Dependence of the mean nearest-neighbour distance of FeNiSi2 (Pmn2_1) on biaxial strain in the (001) plane

The aim is to find the biaxial strain in the (001) plane at which the mean nearest-neighbour distance of FeNiSi2 (Pmn2_1) reaches 2.2503 Å, within 0.0020 Å. This is determined by calculations with PBEsol in VASP 6.6.1. The setting can take only the values -4.5, -3, -1.5 and 0 %, and no others are available for calculation.

Starting at -3 %, the calculation gives 2.2406 Å. At this stage the result was too low. It is known that stretching a crystal usually moves its atoms apart. Accordingly, the search moved to -1.5 %, where the calculated value was 2.2511 Å. As this is within the tolerance of the target value, no further runs were made. The search required two runs.